# Selecting one of the point defects in crystals that contain antimony by its defect formation energy

Calculations with PBE in VASP 6.6.1 search 11 point defects in crystals that contain antimony for a defect formation energy of 1.56 eV, within 0.10 eV. One candidate is calculated at a time. The maximum shift of a host atom of every candidate is known from earlier calculations. It is listed in the following table.

| candidate | crystal structure | defect | max. shift of a host atom (Å) |
|---|---|---|---|
| AlInSbAs | R3m | Al-on-Sb antisite, cell of 28 atoms | 0.18 |
| In3SbAsN | P3m1 | In vacancy (next to 1 As and 3 Sb), cell of 23 atoms | 0.55 |
| SnBiSbTe4 | – | Te-on-Bi antisite, sheet, cell of 28 atoms | 0.28 |
| Al3SbAs2 | P3m1 | As-on-Sb antisite (site 2 of 2), cell of 36 atoms | 0.15 |
| InNi2SbO6 | R3 | Sb-on-Ni antisite (site 2 of 2), cell of 40 atoms | 0.24 |
| RuSb2 | Pnnm | Ru interstitial, cell of 25 atoms | 0.46 |
| PtSb | NiAs type | Sb interstitial, cell of 33 atoms | 2.19 |
| BiSbO4 | C2/c | Sb-on-Bi antisite, cell of 36 atoms | 0.09 |
| TaCoSb | half-Heusler | Ta vacancy, cell of 23 atoms | 0.14 |
| Sb | R-3m | B interstitial, cell of 33 atoms | 0.72 |
| GeSb2Te4 | – | Te vacancy (next to 3 Ge), sheet, cell of 27 atoms | 0.29 |

Earlier results for point defects in crystals that contain antimony suggest a rule. A larger maximum shift of a host atom mostly comes with a higher defect formation energy. Candidates were chosen with this in mind.

The B interstitial in Sb is calculated first. Its defect formation energy comes out as 2.74 eV. This exceeds the target. The Te vacancy in GeSb2Te4 is chosen next, since its maximum shift of a host atom of 0.29 Å is smaller. The result is 1.71 eV. A straight line through the two latest results points to a maximum shift of a host atom near 0.23 Å. The Sb-on-Ni antisite in InNi2SbO6 has a maximum shift of a host atom of 0.24 Å, the closest among those left. The result is 1.12 eV. This is too low. A crystal with a larger maximum shift of a host atom is next. This is the Te-on-Bi antisite in SnBiSbTe4, with a maximum shift of a host atom of 0.28 Å. It gives 1.29 eV. Of the values computed in four runs, the one for the Te vacancy in GeSb2Te4 (1.71 eV) came closest. By those results and the search rule, the wanted crystal should have a maximum shift of a host atom between 0.28 Å and 0.29 Å. No untried candidate falls there, so the search ends without a result.